To locate the pressure that brings the minimum optical phonon frequency of GeTe (R3m) to 93 cm⁻¹ (tolerance 3 cm⁻¹), we carried out a series of SevenNet-l3i5 calculations with SevenNet. Calculations are available only at the following settings: 0, 1.5, 3 and 4.5 GPa.

We began at 4.5 GPa, which yields 43 cm⁻¹. A value below the target at the limiting setting restricted the search to the settings on the opposite side. Accordingly, 1.5 GPa was chosen for the second run, and it gave 92 cm⁻¹. The tolerance is thus satisfied, and the search terminates after two runs.